Among 13 crystals that contain cobalt, which one has a density of states near the Fermi level of 0.88 states/eV per atom, to within 0.03 states/eV per atom? Candidates are calculated one after the other with PBEsol in GPAW.

The following table gives the volume per atom of each candidate, taken from previous calculations.

```
candidate           volume per atom (Å³)
Co3Ni2Ru (Pmmm)                     11.0
FeCo2NiB2 (Fmm2)                     8.6
Sr3Zr3Co2Ni2 (Cm)                   22.9
CoNi (R-3m)                         10.5
CoCu (P3m1)                         10.9
Co4NiGe (P-6m2)                     11.0
Al3Co (P4/mmm)                      13.9
AlCoCu (P3m1)                       12.0
HfCo2Si (P4/mmm)                    12.6
Fe2Co5Ni (P4/mmm)                   10.7
Hf2CoRu3Si4 (C222)                  14.7
CoAuSn2 (P-3m1)                     18.9
Co3Pd2MoSi3 (Amm2)                  12.3
```

The selection of candidates is guided by earlier results for crystals that contain cobalt, in which a larger volume per atom mostly goes with a lower density of states near the Fermi level.

The search begins with CoNi. Its density of states near the Fermi level is calculated to be 1.07 states/eV per atom.

The value lies above the target. The search therefore moves to HfCo2Si, whose volume per atom of 12.6 Å³ is larger, and obtains 0.70 states/eV per atom.

On a linear estimate from the last two results, the target corresponds to a volume per atom of about 11.6 Å³. The candidate nearest to this is AlCoCu, at 12.0 Å³, and the calculation gives 0.87 states/eV per atom.

This crystal is therefore the one sought, and the search ends after three runs.